We now ask which of 13 crystals of space group P-3m1 has a longitudinal speed of sound of 3.6 km/s, within 0.2 km/s, calculating the longitudinal speed of sound for one candidate at a time with PBE in VASP 6.6.1. For each candidate the mean atomic mass is already known, as the following table shows.

```
candidate   mean atomic mass (u)
Sn3TeSe2                   106.9
ScGaAu2S4                   79.6
BaMg2As2                    67.2
ScGa2InO6                   39.5
CsAu3O2                    126.0
Cs2SnF6                     55.4
Mg2GeO4                     26.5
CdPb2Te2Se                 143.5
Sr2CaO3                     43.9
BaNa2S2                     49.5
TiTl2F6                     63.4
NaLiTa2O4                   57.0
MgZn2N2                     36.6
```

Earlier results for crystals of space group P-3m1 show that those with a higher mean atomic mass mostly have a lower longitudinal speed of sound, and this guides our choice among the candidates.

We start with Sr2CaO3, whose longitudinal speed of sound comes out as 6.2 km/s. Since the result is too high, Sn3TeSe2 comes next. Its mean atomic mass of 106.9 u is higher. The calculation gives 3.7 km/s. The result lies close enough to the target of 3.6 km/s, and this crystal is therefore the one sought.